## Mean nearest-neighbour distance of crystals of space group P-4m2 that contain bromine: search for a target value

To identify a crystal with a mean nearest-neighbour distance of 2.87 Å (tolerance 0.02 Å) among 10 crystals of space group P-4m2 that contain bromine, candidates were calculated sequentially with PBE in VASP. The mean atomic mass of each candidate is already known and is listed below.

```
candidate     mean atomic mass (u)
Ni2PBr                          57
Cs2Li2BrCl3                     58
Cs2Sn2Br3Cl3                    85
Cs2Sr2Br3Cl3                    79
Rb3KSe2Br12                     78
RbK3Se2Br12                     73
Cs2Ba2Br3Cl3                    89
Cs2Ge2Br3Cl3                    76
Cs2Pb2Br3Cl3                   103
CuAgBr2                         83
```

In earlier results for crystals of space group P-4m2 that contain bromine, mean atomic mass and mean nearest-neighbour distance mostly increase together. Candidates are chosen accordingly.

The first candidate is Cs2Ba2Br3Cl3. Its mean nearest-neighbour distance comes out as 3.27 Å. Too high. Moving to a lower mean atomic mass, the next run is RbK3Se2Br12 (mean atomic mass 73 u), with a result of 2.86 Å. The result matches the target, which identifies this crystal as the one sought and ends the search.